The pressure is to be found at which SrSe (rock salt) has a volume per atom of 29.745 Å³, within 0.200 Å³. Calculations are done with PET-MAD-S 1.6+D3(BJ) in UPET. No settings other than 0, 2, 4 and 8 GPa are available for runs.

First, 0 GPa is tried, giving 30.262 Å³. The value so far is too high. Since pressure lowers the volume per atom, 4 GPa was run next. It gave 28.069 Å³. The target is enclosed by the runs at 0 GPa and 4 GPa, so 2 GPa is run next and gives 29.066 Å³. The results of 0 GPa and 2 GPa, two neighbouring settings, lie on either side of 29.745 Å³. Neither is within the tolerance, so no setting is found. The nearer result is that of 0 GPa, 30.262 Å³. Interpolating linearly gives an estimate of about 0.9 GPa.